Calculations with r2SCAN, run in the unnamed plane-wave code, are used to find the biaxial strain in the plane normal to [111] that gives BAs (zinc blende) a pressure of -1.1 GPa within 0.2 GPa. Runs may be made at +0.42, +0.83, +1.25, +1.67, +2.08 and +2.5 %. No other settings are possible.

Starting at +1.67 %, the result is -3.9 GPa. As stretching a crystal lowers the pressure in it, and the present result is too low, the setting +0.83 % lies on the appropriate side. Its run gives -2.0 GPa. The last two runs, joined by a straight line, point to about +0.43 %. At +0.42 %, the nearest setting available, the result is -1.0 GPa. This agrees with the target of -1.1 GPa within the tolerance. The search stops.